The aim is a volume per atom of 19.10 Å³ (tolerance 0.04 Å³) for Ga (Cmce), to be reached by adjusting the biaxial strain in the (001) plane. All runs are carried out with GPAW 26.7.0 at the PBEsol level. Calculations are available only at the settings -3.6, -2.4, -1.2 and 0 %.

A first calculation is made at 0 %, with the result 19.39 Å³. The current value being too high, the next setting is taken on the side indicated by the fact that stretching a crystal usually gives it more volume. At −2.4 %, 18.83 Å³ is found. A linear estimate from the last two results places the target near −1.2 %. The closest setting available is −1.2 %, which yields 19.11 Å³. The tolerance is met, and no further runs are needed. In all, three runs were made.